Among 11 crystals of four elements, one with a band gap within 0.10 eV of 2.57 eV is sought. Calculations with LDA in the unnamed code are run for one candidate at a time. The table below lists the formation energy of each candidate, taken from earlier calculations.

| candidate | formation energy (eV/atom) |
|---|---|
| TaWCN (Pmn2_1) | -0.828 |
| ZnIn2SiO6 (I4/m) | -1.975 |
| Sr2HfPbO6 (I4/m) | -2.857 |
| HfSiGe2O8 (C2/m) | -2.663 |
| Ni4PtRuSi6 (I-42m) | -0.362 |
| Al3InP2N2 (R3m) | -0.584 |
| LaYI2O2 (Imma) | -3.137 |
| MgAl2SnO6 (R32) | -2.770 |
| CdPbSeS (I-4m2) | -0.486 |
| Y2ScGaN4 (R-3m) | -1.599 |
| Y2MnRuO6 (Fm-3m) | -2.403 |

Within crystals of four elements, earlier results point to a smaller band gap for those with a higher formation energy, in most cases. This serves as a guide in the search.

Starting with CdPbSeS, the calculation gives 0.00 eV. With the result too low, HfSiGe2O8 follows, having a lower formation energy of -2.663 eV/atom. It gives 2.54 eV. Here the search is complete. This is the crystal that matches 2.57 eV.